Reaching a wanted volume per atom in BaSrTi2O6 (Pm): a scan of the strain along [100] under uniaxial stress

At which strain along [100] under uniaxial stress does the volume per atom of BaSrTi2O6 (Pm) come to 12.93 Å³, within 0.01 Å³? This is answered with calculations using PBE in GPAW 26.7.0. At settings other than -3, -1.5, 0, +1.5 and +3 %, no runs could be done.

We start at 0 %, which gives 12.88 Å³. Up to this point the value was too low. It is known that stretching a crystal usually gives it more volume, so the search moved to +1.5 % and obtained 12.93 Å³. The result lies close enough to 12.93 Å³ to count as a match, and the search stopped here.